# Finding the biaxial strain in the plane normal to [001] at which GaP (zinc blende) reaches a set pressure

Goal: the biaxial strain in the plane normal to [001] at which the pressure of GaP (zinc blende) reaches -1.9 GPa, within 0.1 GPa. Calculations use r2SCAN in the unnamed plane-wave code. The choice is limited to +0.5, +1, +1.5, +2, +2.5 and +3 %. Runs at other settings are not possible.

First setting +3 %. The value comes out as -2.7 GPa. Stretching a crystal lowers the pressure in it. The value so far is too low. So +2 % is tried next. It gives -1.9 GPa. This lies within the tolerance. The search ends.